This section searches 15 crystals that contain bismuth for an effective electron mass of 0.289 mₑ, with a tolerance of 0.040 mₑ. We compute the effective electron mass of one candidate after another with LDA in VASP. The following table gives, for every candidate, the band gap known from earlier calculations.

```
candidate,structure,band gap (eV)
LiBiF4,R-3m,4.158
LaSc2BiO6,P-3m1,1.371
K2LiBiCl6,P4/mmm,1.352
Ba2TaBiO6,I4/m,2.521
TaSn2BiO6,R-3,1.841
Cs2NaBiF6,Fm-3m,4.871
ScBiSb2Te6,Pm,0.343
Al3BiO6,R3,2.660
ScNbCo2Bi2,R3m,0.871
Cs2TlBiF6,Fm-3m,2.323
Li2SnBiAsS6,P3,0.362
BiSeBr,Pnma,1.359
TaPb2BiO6,I4/m,1.149
ScAl2BiO6,P4/mmm,1.967
Ba3NaBiO6,R-3c,2.064
```

Within crystals that contain bismuth, a crystal with a larger band gap mostly also has a larger effective electron mass, according to earlier results. The choice of the next candidate rests on this.

We begin with LiBiF4, which gives 1.289 mₑ.

The value lies above the target. We therefore choose Li2SnBiAsS6, with a smaller band gap of 0.362 eV, and obtain 0.389 mₑ.

We are above the target and move to ScBiSb2Te6, whose band gap of 0.343 eV is smaller. This gives 0.288 mₑ.

The result meets the target of 0.289 mₑ, so this crystal is the one sought.